# Tuning the density of GaN (wurtzite) by adjusting the biaxial strain in the (0001) plane

We want to find the biaxial strain in the (0001) plane at which GaN (wurtzite) has a density of 6.057 g/cm³, allowing a tolerance of 0.010 g/cm³. The calculations use Stillinger-Weber in LAMMPS. Only the settings 0, +1.2, +2.4 and +3.6 % were available for the runs.

The first run, at +3.6 %, gives 5.780 g/cm³. Because stretching a crystal usually lowers its density, a result that is too low tells us which side of the range to try next. We therefore choose +1.2 % and obtain 5.959 g/cm³. Based on a linear estimate through the last two runs, the target should lie at about -0.1 %. At 0 %, the nearest available setting, the result is 6.054 g/cm³. This is within the tolerance, and the search ends with three runs in total.